# Finding the biaxial strain in the (0001) plane that gives WS2 (P6_3/mmc) the wanted effective hole mass

At which biaxial strain in the (0001) plane does WS2 (P6_3/mmc) have an effective hole mass of 0.59 mₑ? We accept a deviation of 0.01 mₑ. The calculations use PBE+D3(BJ) in GPAW. Pick the setting from this list: 0, +1.2, +2.4 and +3.6 %. Other values cannot be run.

Run 1 is at 0 %. We get 0.63 mₑ. The result of the first run, at an end setting, is too high. This leaves settings on one side only. So +2.4 % is the next choice. It gives 0.56 mₑ.

We draw a straight line through the last two results. It meets the target at about +1.4 %. We run at +1.2 %, the closest setting we have, and get 0.59 mₑ. The result is within the tolerance. The search is done.